TiTaNb2N4 (P3m1): setting the volume per atom by biaxial strain in the (0001) plane

We look for the biaxial strain in the (0001) plane that brings the volume per atom of TiTaNb2N4 (P3m1) to 10.235 Å³ (tolerance 0.050 Å³), calculating with r2SCAN+D3(BJ) in the unnamed code. The calculations can be run at -3, -1.5, 0, +1.5 and +3 % and at no other settings.

The search begins at -3 %, with a result of 9.781 Å³. The current result is too low, and stretching a crystal usually gives it more volume. The search therefore moves to 0 % and obtains 10.245 Å³. This is within the tolerance, so the search ends.